The question is which of 10 films that contain zirconium has a minimum direct gap of 3.62 eV, within 0.10 eV. We calculate the minimum direct gap for one candidate at a time, with PBEsol in Quantum ESPRESSO 7.5.

We begin from values obtained in earlier calculations. The mean nearest-neighbour distance of each candidate is shown below.

```
candidate        crystal structure    film  mean nearest-neighbour distance (Å)
ZrS2(010)                   P2_1/c   6.3 Å                                 2.42
BaZrS3(100)                   Pnma   3.5 Å                                 2.56
ZrTiO4(110)                 Pmc2_1   3.6 Å                                 1.87
BaSrZr2O6(100)               I-42m   5.8 Å                                 2.10
Ba2ZrO4(001)                I4/mmm  13.4 Å                                 2.27
ZrZnO3(11-20)                  R3c   5.3 Å                                 1.95
Zr2HfS6(0001)                P-3m1   8.7 Å                                 2.54
ZrCdN2(10-10)                 R-3m   3.8 Å                                 2.14
ZrHfO4(010)                     Pc  15.1 Å                                 2.06
ZrCu2WO6(11-20)                R-3  10.4 Å                                 1.88
```

The choice is guided by earlier results for films that contain zirconium. In those, crystals with a larger mean nearest-neighbour distance mostly show a smaller minimum direct gap.

The first calculation, for BaZrS3(100), gives 0.67 eV.

Too low. The next candidate should have a smaller mean nearest-neighbour distance, so we take ZrHfO4(010), whose mean nearest-neighbour distance is 2.06 Å. Result: 3.57 eV.

This crystal is therefore the one we were looking for, and the search ends after two runs.